**How the biaxial strain in the (010) plane must be set to reach the wanted density in ZrMoSi4 (P2)**

We seek the biaxial strain in the (010) plane at which ZrMoSi4 (P2) has a density of 5.503 g/cm³ (tolerance 0.010 g/cm³). The density is calculated with PBEsol, using GPAW 26.7.0. Restrict the search to -0.8, 0, +0.8 and +1.6 %, since these are the only settings at which runs can be carried out.

Run 1 at −0.8 %: 5.729 g/cm³.

So far the result is too high, and stretching a crystal usually lowers its density. This points to +0.8 %, where we obtain 5.581 g/cm³.

A linear estimate from the last two runs puts the target near +1.64 %. We take the closest setting, +1.6 %, and obtain 5.509 g/cm³.

The result agrees with the target of 5.503 g/cm³ within the tolerance, so no further runs are needed.